The task is to find the strain along [110] under uniaxial stress at which TiAl2Pt (Heusler) has a volume per atom of 15.251 Å³. A result within 0.006 Å³ counts. We use PBE in the unnamed code. The answer must come from the settings we can actually run. Those are -1, -0.5, 0, +0.5 and +1 %, and only those.

We begin with a run at +0.5 %. It returns 15.234 Å³.

We are too low at the moment. Recall that stretching a crystal usually gives it more volume. This points us to +1 %, which gives 15.264 Å³. Neither +0.5 % nor +1 % works. They are neighbouring settings, and the target of 15.251 Å³ lies between their results, but outside the tolerance of each. The best we can offer is +1 %, with 15.264 Å³. A straight line between the two points crosses the target at about +0.78 %.